Finding the pressure at which PtSi4 (Ccce) reached a chosen density

I wanted to know at which pressure the density of PtSi4 (Ccce) would come to 7.119 g/cm³, within 0.020 g/cm³. This was worked out with LDA calculations in VASP 6.6.1. The only settings at which runs could be carried out were 0, 2.5, 5 and 7.5 GPa.

At 0 GPa, the first calculation gave 6.810 g/cm³. At this point the value was too low. From physics, pressure raises the density. Following this, 5 GPa was run next and gave 7.023 g/cm³.

From a straight line through the two most recent runs, the target lay at about 7.3 GPa. The next run was made at 7.5 GPa, the nearest available setting, and gave 7.121 g/cm³. This was within the tolerance of the target, so the search ended.